# Searching among crystals that contain selenium for a given lattice thermal conductivity at 300 K

Which of 10 crystals that contain selenium has a lattice thermal conductivity at 300 K of 14.24 W/(m K), within 0.70 W/(m K)? The lattice thermal conductivity at 300 K is calculated with PET-MAD-S 1.6 in UPET 0.3.1, one candidate at a time. The table lists the transverse speed of sound of each candidate from earlier calculations.

| candidate | structure | transverse speed of sound (km/s) |
|---|---|---|
| Zn3CdTe2Se2 | P3m1 | 1.958 |
| Zn3Be2SeS4 | I-4m2 | 3.359 |
| Mg3SeS2 | I-4m2 | 2.800 |
| CdHgSeS | Pmm2 | 1.470 |
| ZnHgSeS | R3m | 1.776 |
| HgAl2Se4 | I-4 | 2.046 |
| MgZn3Te2Se2 | P3m1 | 2.105 |
| Sr3SeS2 | P-3m1 | 2.890 |
| Zn3Cd3Se2S4 | P3m1 | 2.100 |
| Cu2AgSbSe4 | I-42m | 1.636 |

The choice is guided by earlier results for crystals that contain selenium: where the transverse speed of sound is higher, the lattice thermal conductivity at 300 K is mostly higher as well. First comes HgAl2Se4, which gives 2.08 W/(m K). Too low. Moving to a higher transverse speed of sound, the next candidate is Sr3SeS2 (2.890 km/s), which yields 6.45 W/(m K). That is too low, so a crystal with a higher transverse speed of sound comes next: Zn3Be2SeS4, with 3.359 km/s. It gives 24.94 W/(m K). For a target of 14.24 W/(m K), the search rule and the results so far narrow the transverse speed of sound to between 2.890 km/s and 3.359 km/s. No untried candidate lies in this interval, so the search stops here. The closest result remains 6.45 W/(m K), for Sr3SeS2.